Finding the biaxial strain in the (0001) plane that gives MnSb (NiAs type) the wanted density

This search looks for the biaxial strain in the (0001) plane at which the density of MnSb (NiAs type) hits 7.006 g/cm³ to within 0.020 g/cm³, using SevenNet-0 as implemented in SevenNet 0.13.0. Only -2, -1, 0, +1 and +2 % are available as settings for a run.

Our first setting is -2 %. It gives 7.467 g/cm³. The current result is too high. It helps to recall that stretching a crystal usually lowers its density. Following that, we moved to 0 %, with a result of 7.236 g/cm³. A straight line through the last two runs reaches the target at about +2.0 %. The nearest setting we can use is +2 %, and it gives 7.014 g/cm³. This is within the tolerance, and the search is complete after three runs.